### Searching crystals of space group Pmm2 that contain sulfur for a target effective hole mass

The target is an effective hole mass of 0.592 mₑ, with a tolerance of 0.020 mₑ. There are 10 crystals of space group Pmm2 that contain sulfur to choose from. Each effective hole mass comes from a PBE calculation in VASP. Earlier calculations give the minimum direct gap for every candidate. They are listed here.

| candidate | minimum direct gap (eV) |
|---|---|
| CsYSO | 1.5 |
| MgZnSeS | 2.0 |
| BaTiH2S2 | 0.7 |
| CaCdSeS | 1.8 |
| MgCd2SnS4 | 1.7 |
| Cd8Te6SeS | 0.5 |
| ZrHf3S8 | 0.8 |
| MgZn3S4 | 2.3 |
| Zr3HfS8 | 1.0 |
| ZnPbSeS | 1.4 |

Candidates are chosen with one trend in mind. In earlier results for crystals of space group Pmm2 that contain sulfur, those with a larger minimum direct gap mostly show a larger effective hole mass. The search starts with CsYSO. The result is 0.933 mₑ. This lies above the target. Next is Zr3HfS8, whose minimum direct gap is smaller, at 1.0 eV. Its result is 0.396 mₑ. From a straight line through the last two results, the minimum direct gap should be about 1.2 eV. ZnPbSeS, with 1.4 eV, is the nearest one left. It gives 0.595 mₑ. This crystal meets the target. No further candidates were checked.